# Searching among crystals that contain aluminium for a given bulk modulus

Calculations with PET-MAD-S 1.6+D3(BJ) in UPET are used to search 13 crystals that contain aluminium for one whose bulk modulus comes to 221.0 GPa, allowing a deviation of 5.0 GPa, with one candidate calculated at a time. The formation energy of each candidate, known from earlier calculations, is listed in the following table.

| candidate | formation energy (eV/atom) |
|---|---|
| Al10SbAsP8 (Pm) | -0.625 |
| Al2B3As3P2 (Cm) | -0.195 |
| Y6ScAlN8 (C2/m) | -1.921 |
| Al4SbAs3 (Amm2) | -0.471 |
| Al4GaSb5 (R3m) | -0.222 |
| AlGa2As3 (P3m1) | -0.494 |
| Sc5Al3N8 (Cmm2) | -1.946 |
| AlGa3In2AsP5 (P1) | -0.472 |
| AlGa2In3P6 (Cm) | -0.437 |
| Y5AlAs6 (P-6m2) | -1.309 |
| Al3SbAs2 (Imm2) | -0.449 |
| Al4GaInN6 (P1) | -1.249 |
| GaAlN2 (P3m1) | -1.204 |

Among crystals that contain aluminium, a higher formation energy has mostly gone together with a lower bulk modulus in earlier results, which provides a guide for the search.

The search begins with Al10SbAsP8, whose bulk modulus comes out as 76.5 GPa. This falls short of the target, and the search therefore turns to a crystal with a lower formation energy, namely Sc5Al3N8 (-1.946 eV/atom). Its result is 220.4 GPa. This crystal thus meets the target of 221.0 GPa, which concludes the search.